### Which biaxial strain in the (0001) plane brings ScInO3 (R32) to the set band gap

The question is at which biaxial strain in the (0001) plane the band gap of ScInO3 (R32) comes to 3.642 eV, within 0.020 eV. It is settled by r2SCAN calculations run in GPAW. We can run at -1, 0, +1 and +2 %, nothing in between.

Run one is at 0 % and gives 3.505 eV. This falls short, and the right direction is not yet known. A second run at +1 % gives 3.367 eV. A linear estimate from the last two runs points to about −1.0 %. The closest available setting, −1 %, gives 3.631 eV. This is within the tolerance, so the search ends.

Full run list, in order:

```
strain (%),band gap (eV)
0,3.505
1,3.367
-1,3.631
```